Searching crystals of 5 elements for a given formation energy

Here the aim is to find, among 15 crystals of 5 elements, one with a formation energy of -3.1997 eV/atom, within 0.1000 eV/atom. The calculations use PBEsol in Quantum ESPRESSO and cover one candidate at a time.

Earlier calculations give the volume per atom for every candidate. They are listed below.

```
candidate,volume per atom (Å³)
Ba2SrZr2Nb2O12 (R-3m),14.217
In4Cu2AsPSe4 (C222),24.919
TaNbAl2Pb4O12 (I4/mmm),12.140
AlIn4SbAs5P (Cm),27.403
NaHfTiBiO6 (F-43m),12.374
LaTiAlGeO6 (F-43m),10.977
ScAlGaInSe6 (R3),22.603
AlIn4SbAs2P2 (C2),26.861
Cs4Ca4SbAs2P (I4mm),36.759
BaSrTiSnO6 (Pmmm),12.954
TiTaNbVSe8 (P-1),20.483
La2YScBe4O10 (P1),10.692
CdCuAgSiTe4 (I-4),28.958
NaLiAsPN4 (I-4),10.988
Al2In4Sb4PN (P-4m2),27.254
```

Among crystals of 5 elements, the volume per atom and the formation energy mostly rise together. So a larger volume per atom points to a higher formation energy. This guides the next choice.

1. First, BaSrTiSnO6 is calculated. The result is -2.7660 eV/atom.
2. The value is too high. So the search moves to a smaller volume per atom. The next candidate is La2YScBe4O10 (10.692 Å³), which gives -3.1621 eV/atom.

The value is close enough to -3.1997 eV/atom. This crystal is therefore the answer.